At which biaxial strain in the (100) plane does CsSrCl3 (Cmcm) have a band gap of 6.828 eV, within 0.003 eV? We answer this question with HSE06@PBE calculations in GPAW. For the geometry, we rely on a prior relaxation with PBEsol. Our runs are limited to the settings -0.75, 0, +0.75 and +1.5 %.

The first run, at 0 %, gives 6.820 eV. The value lies below the target. Since a single run does not tell us the direction, we try -0.75 % next and obtain 6.835 eV. The search ends here without a setting that works. Between -0.75 % and 0 % the result crosses 6.828 eV, but both values fall outside the tolerance. Of the two, -0.75 % comes closest with 6.835 eV. A straight line between them hits the target at roughly -0.40 %.